Which of these 11 crystals that contain potassium has a minimum direct gap of 3.99 eV, within 0.10 eV? We calculate the minimum direct gap one candidate at a time with LDA (VWN) in FLEUR. Structure relaxation was done first, with PBE, and the values here build on those structures. Listed below is the known mean atomic mass for each of the candidates.

```
candidate                 mean atomic mass (u)
KCdF3 (cubic perovskite)                 41.70
KBiS2 (R-3m)                             78.05
KYF4 (R-3m)                              34.00
K2BrCl (R-3m)                            48.39
KNbO3 (Amm2)                             36.00
KScO2 (R-3m)                             29.01
KHgBr3 (R3c)                             95.88
KNbO3 (R3m)                              36.00
K3BrCl2 (P-3m1)                          44.68
KHfAsCl2 (P-6m2)                         72.68
KAgIBr (R3m)                             88.44
```

Earlier results for crystals that contain potassium show that those with a higher mean atomic mass mostly have a smaller minimum direct gap. We use this to choose the next candidate.

1. The first calculation, for KBiS2, gives a minimum direct gap of 1.62 eV.
2. Below the target, so a lower mean atomic mass is next: K3BrCl2 with 44.68 u. Result: 4.29 eV.
3. A straight line through the last two results puts the target at a mean atomic mass of about 48.43 u. The nearest remaining candidate is K2BrCl, at 48.39 u, and it gives 4.06 eV.

That is close enough to 3.99 eV. This crystal is the answer, and the search took three runs.